### Finding a crystal with a given band gap among crystals of space group Pnnm

This search looks through 9 crystals of space group Pnnm for a band gap of 1.485 eV, within 0.200 eV. I ran HSEsol calculations in VASP for one candidate after another. I took the structures from an earlier relaxation at the PBEsol level. I list the candidates with their mean atomic mass, which was available before the search.

\begin{tabular}{lr}
\hline
candidate & mean atomic mass (u) \\
\hline
OsSe2 & 116.06 \\
FeAs2 & 68.56 \\
OsSb2 & 144.58 \\
RuAs2 & 83.64 \\
OsP2 & 84.06 \\
Ca3In2As4 & 72.17 \\
SrCl2 & 52.84 \\
OsAs2 & 113.36 \\
MgCl2 & 31.74 \\
\hline
\end{tabular}

Earlier results for crystals of space group Pnnm show that those with a higher mean atomic mass mostly have a smaller band gap. I use this to guide the choice.

My first calculation was for OsSb2. It gave 0.930 eV. The result is below the target. Next came OsSe2, with a lower mean atomic mass of 116.06 u, which gave 0.974 eV. Since the value falls short of the target, I took OsAs2, whose mean atomic mass is lower at 113.36 u. The result was 1.297 eV. This is the crystal the search was meant to find, and no further candidates need checking.